**Finding the pressure that gives MgHf2O5 (Cmcm) the wanted mean nearest-neighbour distance**

We want the pressure at which MgHf2O5 (Cmcm) has a mean nearest-neighbour distance of 2.029 Å, within 0.002 Å. The calculations for this are done with MACE-MPA-0 in MACE 0.3.16. Only the settings 0, 2.5, 5 and 7.5 GPa can be used for the runs, so we have to pick from this list.

Our first run is at 0 GPa. It gives 2.032 Å. The value so far is too high. Since pressure usually brings the atoms closer together, the next run uses 5 GPa, and it gives 2.014 Å. Between 0 GPa and 5 GPa the value passes the target, so we run at 2.5 GPa next and get 2.023 Å. No setting hits the target of 2.029 Å. It falls between the results for 0 GPa and 2.5 GPa, which sit next to each other, yet both miss by more than the tolerance. The nearest result comes from 0 GPa: 2.032 Å. Drawing a straight line between the two gives an estimate of about 0.8 GPa.

To sum up, this table shows each run we made, in the same order as in the text.

```
pressure (GPa)	mean nearest-neighbour distance (Å)
0	2.032
5	2.014
2.5	2.023
```